We search among 14 crystals that contain lead for one with a volume per atom of 18.7 Å³ within 0.7 Å³, computing one candidate at a time with PET-OMAD-S in UPET.

The mean atomic mass is already known for every candidate. The table lists it:

| candidate | structure | mean atomic mass (u) |
|---|---|---|
| PbHCl | P4/nmm | 81.2 |
| Zr3HfPb8 | Cm | 175.8 |
| Pt2PbTeS2 | P-4m2 | 131.5 |
| PbF2 | P4_12_12 | 81.7 |
| GeSn3Pb3 | Cm | 150.1 |
| MgPbSe2 | R-3m | 97.4 |
| Cu2HgPbSeS3 | P1 | 88.8 |
| ZnPbAsP | P3m1 | 94.6 |
| CuAg2Pb | Pmn2_1 | 121.6 |
| PtPbTeSe | R3m | 152.2 |
| Ge3PbSe4 | Pm-3m | 92.6 |
| SrTi2PbO6 | P4/mmm | 48.7 |
| TlPbBr3 | I4/mcm | 130.3 |
| CaPb | P4/mmm | 123.6 |

Earlier results for crystals that contain lead show that those with a higher mean atomic mass mostly have a larger volume per atom. This guides the choice of the next candidate.

1. For PtPbTeSe, the first candidate, we obtain a volume per atom of 24.2 Å³.
2. Since the result is too high, we go to a lower mean atomic mass: CaPb, at 123.6 u, gives 28.6 Å³.
3. For CaPb the value moves the wrong way. The mean atomic mass guides the search only in part, and we continue. Since the result is too high, we go to a lower mean atomic mass: PbHCl, at 81.2 u, gives 18.6 Å³.

That is within the tolerance, so the search has found its crystal.